The question is which of 14 crystals of space group Cm has a band gap of 2.2 eV, within 0.1 eV. The band gap is calculated for one candidate at a time with r2SCAN+D3(BJ) in the unnamed plane-wave code.

Already known for all candidates, the mean atomic mass is listed below.

| candidate | mean atomic mass (u) |
|---|---|
| Ca3NbVO8 | 30.2 |
| Ga2AsI | 85.3 |
| Si2TeS3 | 46.7 |
| Hf3SeS5 | 86.1 |
| ZrHf3Te4Se3S | 117.2 |
| ScAlN2 | 25.0 |
| Nb2W2MoS10 | 64.7 |
| Al4AsP3 | 34.5 |
| WMoTe4 | 131.7 |
| TaNbW2S8 | 74.8 |
| Bi3SbTe3Se3 | 136.8 |
| Hf2Te3Se | 136.5 |
| Sc2Bi2Te3Se3 | 112.8 |
| WMoTe2S2 | 99.9 |

For crystals of space group Cm, earlier results point to a link: a higher mean atomic mass usually comes with a smaller band gap. The search uses this as a guide. A first calculation, for Bi3SbTe3Se3, yields a band gap of 0.4 eV. This is too low, so a crystal with a lower mean atomic mass is next: TaNbW2S8, with 74.8 u. It gives 0.0 eV. Moving away from the target, the result for TaNbW2S8 goes against the rule of thumb, and the mean atomic mass is evidently not all that counts. The search goes on. Since the result is below the target, the next candidate has a lower mean atomic mass. The choice is Ca3NbVO8 (30.2 u), which gives 4.0 eV. According to a straight line through the last two points, a mean atomic mass of about 50.3 u should meet the target. The closest remaining choice, Si2TeS3 at 46.7 u, gives 2.2 eV. Here the search stops, since this crystal meets the target within the tolerance.